Locating the pressure at which ReMoTe2S2 (P-6m2) attains a prescribed mean nearest-neighbour distance

For ReMoTe2S2 (P-6m2), the aim is to find the pressure at which the mean nearest-neighbour distance comes to 2.547 Å within 0.001 Å. Calculations with PBE+D3(BJ), carried out in VASP, settle the matter. Only the settings 0, 1.5, 3, 4.5 and 6 GPa are open to calculation, which means that the value in question has to be located within this fixed set.

We begin at 0 GPa, where the calculation gives 2.553 Å. It is known that pressure usually brings the atoms closer together. With the current value too high, this fixes the side on which the search must continue, and the run with 3 GPa returned 2.541 Å. The last two runs, joined by a straight line, suggest that the target is reached at about 1.5 GPa. We therefore take 1.5 GPa, the nearest setting, and obtain 2.547 Å. This meets the target 2.547 Å within the tolerance, which concludes the search after three runs.

All of these calculations are gathered in the table that follows, in the order in which they were performed.

\begin{tabular}{lr}
\hline
pressure (GPa) & mean nearest-neighbour distance (Å) \\
\hline
0 & 2.553 \\
3 & 2.541 \\
1.5 & 2.547 \\
\hline
\end{tabular}